At which thickness of a film with (10-10) faces does the electron affinity of CsRbCl2 (P-3m1) reach 1.462 eV, within 0.020 eV? This is answered with PBEsol calculations in Quantum ESPRESSO. The available settings are limited to 4, 8, 12 and 16 Å.

The first run, at 12 Å, gives 1.747 eV.

Above target, direction not yet known. A second run at 4 Å yields 1.462 eV.

This meets the target of 1.462 eV within tolerance, so no further runs are needed.